For ZnFeCoSi (F-43m), the Fermi velocity depends on the pressure. We look for the setting that gives 3.61 ×10⁵ m/s, within 0.02 ×10⁵ m/s, using SCAN in VASP 6.6.1. The available settings are limited to 0, 3, 6 and 9 GPa. Other settings cannot be computed.

The first run, at 0 GPa, gives 3.43 ×10⁵ m/s. The opening run, at one extreme of the settings, fell short of the target. Because of this, only settings on one side are left. We try 6 GPa next and obtain 3.75 ×10⁵ m/s. A straight line through the last two runs reaches the target at about 3.4 GPa. The nearest available setting is 3 GPa, which gives 3.60 ×10⁵ m/s. That is close enough to 3.61 ×10⁵ m/s, and we can stop here.

All runs mentioned above are shown in the table below. Their order follows the order of the work.

| pressure (GPa) | mean Fermi velocity (×10⁵ m/s) |
|---|---|
| 0 | 3.43 |
| 6 | 3.75 |
| 3 | 3.60 |